Biaxial strain in its plane as a route to a target minimum direct gap in PbSe (single layer)

The question is at which biaxial strain in its plane the minimum direct gap of PbSe (single layer) reaches 1.38 eV, within 0.01 eV. Calculations with PBEsol in VASP answer it. Calculations are available only at 0, +1.2, +2.4 and +4.8 %, so the answer must be chosen from these settings.

The first run, at 0 %, gives 1.15 eV. A value below the target at the extreme first setting leaves only the settings on one side. Of these, +2.4 % comes next and yields 1.27 eV. The last two points, joined by a straight line, meet the target at roughly +4.6 %. The closest available setting is +4.8 %, with a result of 1.38 eV. With this result inside the tolerance, the search stops.